**Target density in crystals with the fluorite structure**

Which of 11 crystals with the fluorite structure has a density of 5.301 g/cm³, within 0.400 g/cm³? The density is calculated with PBE in VASP 6.6.1, one candidate at a time.

For guidance, here is the known mean atomic mass of each candidate:

```
candidate  mean atomic mass (u)
AuOs2                       192
ZrH2                         31
SiB2                         17
LiSe2                        55
GaB2                         30
YbSe2                       110
SiSn2                        89
TlCo2                       107
RbTe2                       114
WSe2                        114
HfPt2                       190
```

Earlier results for crystals with the fluorite structure show that a higher mean atomic mass mostly goes with a higher density. This guides the choice among these candidates.

For the first candidate, LiSe2, the density is 4.605 g/cm³.

Too low. Next comes SiSn2, whose mean atomic mass is higher at 89 u. Its result is 5.465 g/cm³.

This is within the tolerance. The search is complete.